## The band gap of crystals that contain magnesium: a search for a given value

Calculations with r2SCAN in VASP 6.6.1 were made, one candidate at a time, to find which of 12 crystals that contain magnesium reached a band gap of 2.26 eV, within 0.10 eV.

For each candidate, the mean nearest-neighbour distance from earlier calculations is collected in the table below.

```
candidate,structure,mean nearest-neighbour distance (Å)
SrMgC2O6,Pmc2_1,1.4895
Mg2C,antifluorite,2.3446
Mg2TiGeO6,C2/m,1.9441
Mg2Zn3CdTe2Se4,Cm,2.5358
Y2MgP2Br2,R3m,2.6229
MgZn3O4,P-4m2,1.9705
CaMg2AsN,P4/mmm,2.3453
Mg8Se5S3,R3m,2.5024
Mg2CdGeO4,Cm,2.0367
Mg2Sb2O7,C2/m,1.9138
MgZn,CsCl type,2.8213
CaMg2CdO4,Cm,2.0249
```

Among crystals that contain magnesium, earlier results had shown that a larger mean nearest-neighbour distance was mostly accompanied by a smaller band gap. I used this to choose the next candidate. For the first candidate, Mg2C, the calculation gave a band gap of 1.11 eV. Since the result was too low, the next candidate was chosen with a smaller mean nearest-neighbour distance. This was Mg2CdGeO4 (2.0367 Å), which gave 0.49 eV. With Mg2CdGeO4, the value moved further from the target, against expectation. This indicated that other factors besides the mean nearest-neighbour distance played a part, and the search continued. As the result lay below the target, SrMgC2O6 was taken next for its smaller mean nearest-neighbour distance of 1.4895 Å, and it gave 5.00 eV. A straight line through the last two results placed the target at a mean nearest-neighbour distance of about 1.8219 Å. Of the remaining candidates, Mg2Sb2O7 came nearest, with 1.9138 Å, and gave 2.91 eV. A linear estimate from the last two results put the target near a mean nearest-neighbour distance of 2.0458 Å. The closest remaining candidate was CaMg2CdO4 (2.0249 Å), which gave 2.29 eV. This crystal met the target within the tolerance, which concluded the search after five runs.